For GaSb (zinc blende), the transverse speed of sound depends on the pressure. We look for the setting that gives 2.084 km/s, within 0.004 km/s, using PET-OMAD-S in UPET. Not every setting can be computed. The runs are limited to 0, 1, 2, 3 and 4 GPa.

Our first run is at 0 GPa. It yields 2.162 km/s. The first setting tried was the outermost one available. The value it produced was too high. Only one direction is left open. The next run uses 1 GPa and returns 2.144 km/s.

From the last two points, a straight line predicts the target at roughly 4.3 GPa. At 4 GPa, the nearest available setting, we get 2.082 km/s. This meets the target of 2.084 km/s within the tolerance. The search took three runs.